For TiMoSi2Ge2 (C2), the biaxial strain in the (100) plane that brings the volume per atom to 14.84 Å³ within 0.05 Å³ was sought through calculations with PET-OMat-S in UPET. The settings available for the runs are limited to -1.2, 0, +1.2 and +2.4 %.

The first run, at 0 %, gave 14.73 Å³.

Because stretching a crystal usually gives it more volume, a value that is too low indicates on which side the next setting should lie. Accordingly, +1.2 % was tried, with a result of 14.99 Å³.

Between 0 % and +1.2 %, two neighbouring settings, the target of 14.84 Å³ is passed, but neither result lies within the tolerance. The nearer one belongs to 0 % and amounts to 14.73 Å³. On a straight line between the two, the target would be reached at about +0.5 %.